Finding the strain along [010] under uniaxial stress at which Ba4NbSbS8 (C2/m) reaches a target density

The goal is a density of 4.291 g/cm³ for Ba4NbSbS8 (C2/m), within 0.006 g/cm³, by adjusting the strain along [010] under uniaxial stress. The runs below were done with PBE in the unnamed plane-wave code. Only the following settings can be run: -2.4, -1.2, 0, +1.2 and +2.4 %.

At -2.4 % the result is 4.363 g/cm³. The value so far is too high. Since stretching a crystal usually lowers its density, the next setting to try is -1.2 %, which gives 4.333 g/cm³. Drawing a straight line through the last two points puts the target near +0.5 %. I used 0 %, the closest available setting, and got 4.302 g/cm³. Still short of the target, though moving the right way, so I continued to +2.4 %, which gives 4.244 g/cm³. With the target between the values at 0 % and +2.4 %, the next setting is +1.2 %. The result is 4.273 g/cm³. The search ends without a match. Settings 0 % and +1.2 % are neighbours, and their results bracket 4.291 g/cm³, yet both fall outside the tolerance. Of the two, 0 % comes closest at 4.302 g/cm³. Interpolating linearly between them puts the target at roughly +0.5 %.